The task is to find, among 13 point defects in crystals that contain arsenic, a crystal with a change in volume per atom of 3.75 %, give or take 0.10 %. We compute the candidates one by one with MACE-MPA-0 in MACE.

Earlier calculations provide the following values of distance to the site's neighbours for the candidates.

```
candidate    crystal structure                                                             defect  mean distance to neighbours (Å)
SrAl2InAs                 P3m1                                          P-doped, cell of 30 atoms                             2.59
ZnGeAs2                  I-42d                                         Te-doped, cell of 32 atoms                             2.71
Ca3Hg3As2P                  P3                                         Te-doped, cell of 27 atoms                             3.33
GaIn3As4                 P-43m                                         Sn-doped, cell of 32 atoms                             2.70
Al3Ga3AsP5                  P1                                         Be-doped, cell of 36 atoms                             2.23
Ga5SbAs2P2                 R3m                                         Hg-doped, cell of 30 atoms                             2.64
Ga2InSbAs2                Imm2  Si-doped, −1% biaxial strain in the (001) plane, cell of 30 atoms                             2.48
AlIn4As5                 I-4m2                                                           12.5% Mg                             2.63
Al4Ga2As3P3               P3m1                                         Ge-doped, cell of 48 atoms                             2.43
AgBiAsI                    R3m                                                              25% S                             3.01
CaAuAs                P6_3/mmc                                                           12.5% La                             3.27
Al2Ga2SbAs3               Amm2                                         Si-doped, cell of 48 atoms                             2.48
Ga4In2As3N3               P3m1                                                            16.7% C                             2.20
```

For point defects in crystals that contain arsenic, those with a larger distance to the site's neighbours mostly have a larger change in volume per atom. We use this to choose the next candidate. First candidate: Hg-doped Ga5SbAs2P2, with 1.30 %. This is too low, so we pick a crystal with a larger distance to the site's neighbours: CaAuAs with 12.5% La, at 3.27 Å. It gives 0.76 %. The result for CaAuAs with 12.5% La moved away from the target, against the rule of thumb. So the distance to the site's neighbours is not all that counts. We continue. Since the result is too low, the next candidate has a larger distance to the site's neighbours: Te-doped Ca3Hg3As2P, at 3.33 Å, giving 3.73 %. This crystal fits, and the search is done after three runs.